Which of 12 crystals of space group Imm2 has a bulk modulus of 141.84 GPa, within 4.00 GPa? Candidates were calculated one at a time using PET-OMAD-S in UPET 0.3.1.

Previously calculated volumes per atom of the candidates are listed below.

<table>
<tr><th>candidate</th><th>volume per atom (Å³)</th></tr>
<tr><td>ZnCd4Se3S2</td><td>25.45</td></tr>
<tr><td>TaNbSb2</td><td>20.72</td></tr>
<tr><td>Si9Sn</td><td>21.20</td></tr>
<tr><td>Al3GaInAs5</td><td>23.87</td></tr>
<tr><td>Ga3As2P</td><td>21.79</td></tr>
<tr><td>Al3PN2</td><td>13.08</td></tr>
<tr><td>SiSn8C</td><td>28.64</td></tr>
<tr><td>Al3As2P</td><td>22.03</td></tr>
<tr><td>LuScInN3</td><td>12.17</td></tr>
<tr><td>In3As2P</td><td>27.26</td></tr>
<tr><td>AlB2P3</td><td>14.08</td></tr>
<tr><td>Al2InSb2As</td><td>28.66</td></tr>
</table>

Earlier results for crystals of space group Imm2 showed that those with a larger volume per atom mostly had a lower bulk modulus. This trend was used to choose the next candidate.

SiSn8C was calculated first. Its bulk modulus came out at 53.17 GPa.

With the result too low, the search moved to a smaller volume per atom: TaNbSb2 (20.72 Å³), which gave 140.16 GPa.

The requirement was met, and no further crystals were examined.